To find which of 9 crystals with the Heusler structure has a linear thermal expansion coefficient at 300 K of 20.63 ×10⁻⁶/K within 0.40 ×10⁻⁶/K, I calculated the candidates one by one using UPET at the PET-OMAD-S level. The table below lists the shear modulus of each candidate, taken from earlier calculations.

| candidate | shear modulus (GPa) |
|---|---|
| Y2ZnCu | 32 |
| AlRu2Mo | 88 |
| LiAg2Ge | 23 |
| LiAlAg2 | 33 |
| LuInPd2 | 31 |
| HfInPd2 | 40 |
| LiAl2Pd | 45 |
| LiAg2Si | 32 |
| ZrAlNi2 | 37 |

Among crystals with the Heusler structure, a higher shear modulus has mostly gone with a smaller linear thermal expansion coefficient at 300 K in earlier results. This guided the choice of candidates.

A first calculation for LiAg2Si gave 22.67 ×10⁻⁶/K. As the result was above the target, the next candidate needed a higher shear modulus. ZrAlNi2, with 37 GPa, gave 13.46 ×10⁻⁶/K. From the last two results, a linear estimate pointed to a shear modulus of about 33 GPa. Among the remaining candidates, LiAlAg2 was closest, with 33 GPa, and its result was 20.82 ×10⁻⁶/K. That places the crystal within the tolerance, and the search among the candidates ended there.